### Finding a wanted ionisation energy among films with (11-20) faces

We search 8 films with (11-20) faces for one with an ionisation energy of 5.26 eV to within 0.07 eV, running PBEsol+D3(BJ) calculations in VASP one candidate at a time. Structural relaxation was done in a separate step with r2SCAN, ahead of these calculations.

The table below lists the band gap for every candidate, taken from earlier calculations.

| candidate | crystal structure | film | band gap (eV) |
|---|---|---|---|
| CaSb2O6(11-20) | P-31m | 10.6 Å | 1.9 |
| Si2Ge2SnC(11-20) | P3m1 | 3.8 Å | 0.6 |
| ZnSe(11-20) | wurtzite | 8.1 Å | 2.1 |
| CaBe2As2(11-20) | P-3m1 | 7.7 Å | 1.3 |
| AlBN2(11-20) | R3m | 4.3 Å | 1.0 |
| Zn2BeSe2S(11-20) | P3m1 | 3.8 Å | 3.1 |
| CaCd2P2(11-20) | P-3m1 | 8.6 Å | 0.7 |
| Al2GaAs3(11-20) | P3m1 | 8.0 Å | 1.1 |

Earlier results give us a hint for films with (11-20) faces. Those whose band gap is larger mostly have an ionisation energy that is higher, so we pick candidates with that in mind.

1. We start with AlBN2(11-20), whose ionisation energy comes out as 4.82 eV.
2. Since the result is below the target, we pick a crystal with a larger band gap, namely Al2GaAs3(11-20) (1.1 eV). It gives 5.26 eV.

That lies close enough to 5.26 eV, so this is the crystal the search was meant to find.